Target: a band gap of 1.89 eV, tolerance 0.20 eV, among 10 crystals of space group Pnma. The calculations use HSE06+D3 in VASP and treat one candidate at a time. Earlier calculations give the mean nearest-neighbour distance of each candidate:

```
candidate  mean nearest-neighbour distance (Å)
HgS                                      2.356
H4CN2O                                   1.074
N2O                                      1.145
Sb2Se3                                   2.623
H4SeCN2                                  1.160
TeH4CN2                                  1.188
HgCl2                                    2.293
As2Se3                                   2.411
HgSe                                     2.482
Sb2S3                                    2.485
```

The choice follows a trend seen in earlier results for crystals of space group Pnma. Those with a larger mean nearest-neighbour distance mostly have a smaller band gap. For H4CN2O, the first candidate, the calculation gives 6.91 eV. The result exceeds the target. We move to a larger mean nearest-neighbour distance and pick Sb2Se3 (2.623 Å), which gives 1.42 eV. The linear estimate from the last two results is a mean nearest-neighbour distance of about 2.490 Å. The nearest remaining candidate is Sb2S3, at 2.485 Å, which gives 1.86 eV. That is within the tolerance, so this crystal is the one sought. The search stops here.